# The mean nearest-neighbour distance of ZnSO4 (F-43m) as a function of pressure

At what pressure does ZnSO4 (F-43m) attain a mean nearest-neighbour distance of 1.5184 Å, to within 0.0010 Å? Calculations with PBEsol in VASP are used to answer this. Calculations are available only at the following settings: 0, 1.5, 3, 4.5 and 6 GPa.

The first run, at 0 GPa, gives 1.5407 Å.

The result up to this point is too high. Given that pressure usually brings the atoms closer together, the setting 1.5 GPa is examined next. It gives 1.5345 Å.

A straight line through the last two results reaches the target at about 5.4 GPa. The nearest available setting, 6 GPa, gives 1.5182 Å.

This value satisfies the tolerance, and the search therefore ends.

The following table summarises all runs in the sequence in which they were performed.

```
pressure (GPa)  mean nearest-neighbour distance (Å)
0                                            1.5407
1.5                                          1.5345
6                                            1.5182
```